## Which of the crystals that contain aluminium has the wanted effective hole mass

We search 10 crystals that contain aluminium for an effective hole mass of 0.240 mₑ, within 0.030 mₑ, calculating one candidate at a time with LDA in CP2K 2026.2. Earlier calculations provide the minimum direct gap for each of the candidates, which we collect in the table below.

```
candidate	structure	minimum direct gap (eV)
Al3BN4	Cm	4.2
ZnAlInO4	R3m	1.9
Al2Ga3As5	R3m	0.8
Al5GaSb2P4	Cm	0.7
Sc2Al2InN5	R-3m	1.6
AlGaAg2Se4	I-4	0.6
GaAl3As4	P-43m	1.3
Al3In2BN6	Cm	1.8
Al2Ga2Sb3As	R3m	0.4
AlInB2N4	P3m1	0.9
```

Earlier results for crystals that contain aluminium show that those with a larger minimum direct gap mostly have a larger effective hole mass, and we use this to guide the choice of the next candidate.

For the first candidate, Al2Ga2Sb3As, the calculation gives 0.106 mₑ. As this falls short, the next choice is AlGaAg2Se4, whose minimum direct gap of 0.6 eV is larger, and its result is 0.189 mₑ. That is too low, so the next candidate should have a larger minimum direct gap: Al5GaSb2P4, with 0.7 eV, which gives 0.284 mₑ. After three runs, the search stops without finding the crystal it was meant to find. The rule behind the search and the values obtained so far place the wanted minimum direct gap between 0.6 eV and 0.7 eV, but no remaining candidate has a minimum direct gap in that range. Of the crystals computed, Al5GaSb2P4 came closest, with 0.284 mₑ.